Target mean nearest-neighbour distance for Zr5C2N3 (R-3m): a search over biaxial strain in the (0001) plane

Here the biaxial strain in the (0001) plane is varied until the calculated mean nearest-neighbour distance of Zr5C2N3 (R-3m) lies within 0.0020 Å of 2.2953 Å. All runs use SevenNet-l3i5 in SevenNet. Runs are possible only at the following settings: -2.4, -1.2, 0, +1.2 and +2.4 %.

The search begins at 0 %, where the calculation gives 2.3155 Å. The value obtained so far is too high. Because stretching a crystal usually moves its atoms apart, the search moves to -1.2 %, which gives 2.3051 Å. Following a straight line through the previous two runs, the target should lie near -2.3 %. The nearest setting that can be used is -2.4 %, and it yields 2.2953 Å. The value is close enough to the target, and the workflow ends the search at this point.

For reference, the runs described so far are listed below in the order in which they were performed.

| strain (%) | mean nearest-neighbour distance (Å) |
|---|---|
| 0 | 2.3155 |
| -1.2 | 2.3051 |
| -2.4 | 2.2953 |